### Tuning the density of AlBN2 (P-6m2) by means of the pressure

At what pressure does the density of AlBN2 (P-6m2) reach 2.30 g/cm³, to within 0.02 g/cm³? This is answered with a series of PBE+D3(BJ) calculations in VASP. The workflow supports runs at the following settings only: 0, 1, 2 and 4 GPa.

We start at 0 GPa, which gives 2.25 g/cm³. Because pressure raises the density and the current value is too low, the workflow selects 1 GPa as the next setting. It returns 2.33 g/cm³. Neither 0 GPa nor 1 GPa gives a result within the tolerance, although the target of 2.30 g/cm³ lies between their values and no setting exists between them. The best available is 1 GPa with 2.33 g/cm³. By straight-line interpolation, the target would be reached at about 0.6 GPa.